The question now is which of 8 crystals that contain aluminium has a Young's modulus of 72 GPa, to within 3 GPa. I calculate the Young's modulus with PET-OMAD-S in UPET 0.3.1, one candidate at a time.

Earlier calculations give me the formation energy for each candidate, as follows.

| candidate | structure | formation energy (eV/atom) |
|---|---|---|
| ScAl2N3 | I-4m2 | −1.493 |
| Al4Sb3As | Amm2 | −0.174 |
| Al3Ir | P-6m2 | −0.267 |
| AlIn6As2P5 | I4mm | −0.056 |
| LuYAl6 | P4/mmm | −0.409 |
| AlCu6Ge | Pmm2 | −0.121 |
| Al5SbAsP3 | R3m | −0.411 |
| Zr4AlGe | P-6m2 | −0.518 |

Earlier results for crystals that contain aluminium show that those with a higher formation energy mostly have a lower Young's modulus. I use this to guide my choice.

To begin, I calculate LuYAl6 and obtain a Young's modulus of 134 GPa. Too high, then. I move to AlIn6As2P5, whose formation energy is higher at −0.056 eV/atom, and get 74 GPa. That meets the target 72 GPa within the tolerance, so the search ends with this crystal.